**Target band gap in crystals that contain oxygen**

Which of 11 crystals that contain oxygen has a band gap within 0.20 eV of 5.14 eV? Candidates are calculated one by one with r2SCAN+D4 in VASP. Geometries come from a prior relaxation with PBE+D3(BJ). Known values of mean atomic mass for all candidates are listed here.

```
candidate   structure  mean atomic mass (u)
InHgO2           P4mm                 86.85
Rb2Na2Br2O     I4/mmm                 56.10
H2O          I4_1/amd                  6.00
GaAgO2         P4/mmm                 52.40
MgH2O2          P-3m1                 11.66
InAuO2           P4mm                 85.95
SrH4O3         Pmc2_1                 17.46
AlAgSeO          Pmm2                 57.46
Bi2SO2           R-3m                 96.40
BiClO            Pnma                 86.81
AgSO3          P2_1/m                 37.59
```

The candidates are crystals that contain oxygen. For such crystals that contain oxygen, earlier results link a higher mean atomic mass with a smaller band gap in most cases. The choice relies on this link.

The search starts with AlAgSeO, which gives 0.00 eV.

Since the value is below the target, a crystal with a lower mean atomic mass is chosen next. This is H2O (6.00 u), which gives 6.01 eV.

Joining the two most recent results by a straight line indicates a mean atomic mass of about 13.45 u. Among those left, MgH2O2 (11.66 u) lies nearest and gives 5.14 eV.

With this result the target of 5.14 eV is met, and the search stops after three runs.